### Selecting a candidate by formation energy from crystals that contain zinc

To find which of 10 crystals that contain zinc reaches a formation energy of -0.3604 eV/atom (within 0.0300 eV/atom), candidates were run one by one with PBEsol in VASP. The table below lists the mean nearest-neighbour distance of each candidate, taken from earlier calculations.

```
candidate	structure	mean nearest-neighbour distance (Å)
ZnCd2HgTe4	Pm	2.73
MgZn8CdSe10	P3m1	2.46
TiZnN2	P3m1	1.97
MgZnCd2Se4	Imm2	2.53
Zn5HgTe6	Cm	2.64
Mg4Zn3O7	R3m	2.11
ZnCu2GeS4	Pmn2_1	2.26
Zn2Cd2SeS3	P3m1	2.41
ZrZnCu2Se4	I-42m	2.42
ZnAu2SnSe3S	Cm	2.42
```

Within crystals that contain zinc, the mean nearest-neighbour distance and the formation energy have tended to rise together: those with a larger mean nearest-neighbour distance mostly have a higher formation energy. This informs the choice.

A first calculation for MgZnCd2Se4 returns -0.7332 eV/atom.

With the result too low, the search moves to Zn5HgTe6, whose mean nearest-neighbour distance is 2.64 Å, a larger value. It yields -0.3520 eV/atom.

This is the crystal the search was looking for, so it ends here.